At what biaxial strain in the (001) plane is the band gap of CaCl2 (fluorite) equal to 4.55 eV, within 0.01 eV? We answer with PBEsol runs in VASP. We may compute the crystal at 0, +1, +2 and +3 % and at no other setting.

A first run at 0 % yields 4.71 eV.
Too high already at the end setting: this leaves only the settings on one side. Trying +1 % next gives 4.66 eV.
A straight line through the last two runs reaches the target at about +3.2 %. The nearest available setting is +3 %, which gives 4.55 eV.
This matches 4.55 eV within the tolerance, which ends the search.